### Screening crystals that contain titanium by formation energy

Which of 9 crystals that contain titanium has a formation energy of -3.4537 eV/atom, within 0.1000 eV/atom? The formation energy is calculated with PBE in CP2K 2026.2, one candidate at a time.

The table below lists the mean nearest-neighbour distance of every candidate, taken from earlier calculations.

| candidate | mean nearest-neighbour distance (Å) |
|---|---|
| HfTi2V2N5 (R3m) | 2.1225 |
| Sr2TiMnO6 (P4/mmm) | 2.0952 |
| Ti3TlN (Pm-3m) | 2.2837 |
| Ti2AlC (P6_3/mmc) | 2.3042 |
| TiTaW2 (Pmmm) | 2.7687 |
| TiNbO4 (Pmn2_1) | 1.9915 |
| Ti2Si3Sn2C3 (R3m) | 2.1557 |
| HfTi2N3 (Immm) | 2.1518 |
| Hf3TiO8 (Pmm2) | 1.9897 |

For crystals that contain titanium, the mean nearest-neighbour distance and the formation energy mostly rise together in earlier results, with a larger mean nearest-neighbour distance going with a higher formation energy. The choice below follows this. The search begins with HfTi2N3, whose formation energy is -1.7709 eV/atom. Since the result is too high, we pick a crystal with a smaller mean nearest-neighbour distance, namely Hf3TiO8 (1.9897 Å), and get -3.3922 eV/atom. Since the result lies within the tolerance, the search is over and this crystal is the one sought.